Using the unnamed code with HSE06, we locate the share of Si replaced by Ge at which WSi2 (I4/mmm) reaches a transverse speed of sound of 4.136 km/s to within 0.050 km/s. The available settings are limited to 0, 25, 50, 75 and 100 %.

Our starting point is 100 %, with a result of 3.733 km/s. Since the first run starts from the edge of the range and gives too low a value, the search can only move one way. The run with 50 % follows and gives 4.143 km/s. This value is within the tolerance, which ends the search.